Picking one of the crystals of space group P-3m1 by its minimum direct gap

Our candidates are 9 crystals of space group P-3m1. The goal is a minimum direct gap of 3.695 eV, within 0.100 eV. Each calculation uses PBEsol in the unnamed plane-wave code and covers one crystal. Here is the formation energy of each candidate, as found in earlier calculations.

```
candidate   formation energy (eV/atom)
LaIn2N3                         -0.323
Ba3ZrPb2O9                      -2.310
ZrSiO4                          -2.864
Pb3SeS2                         -0.553
Ba3Zr2HfO9                      -3.397
Mg3Sb2                          -0.380
Rb4NbGaF12                      -2.961
Mg2TiO4                         -2.853
La2O3                           -3.466
```

We can lean on earlier results for crystals of space group P-3m1. In those, crystals with a higher formation energy mostly had a smaller minimum direct gap. The choice follows this trend.

We start with LaIn2N3. The result is 0.940 eV. That is too low. So next we pick a crystal with a lower formation energy: Ba3ZrPb2O9, at -2.310 eV/atom. It gives 1.126 eV. This is too low, so we go to a crystal with a lower formation energy. That is La2O3, with -3.466 eV/atom. Its result is 3.859 eV. The linear estimate from the last two results is a formation energy of about -3.397 eV/atom. Ba3Zr2HfO9, at -3.397 eV/atom, is the nearest one left. Its result is 3.442 eV. So far the results point to a window. The wanted crystal should have its formation energy between -3.466 eV/atom and -3.397 eV/atom. That follows from the data and from the rule we searched by. But no untried candidate sits in that window, so the search closes empty. Closest so far: La2O3, with 3.859 eV.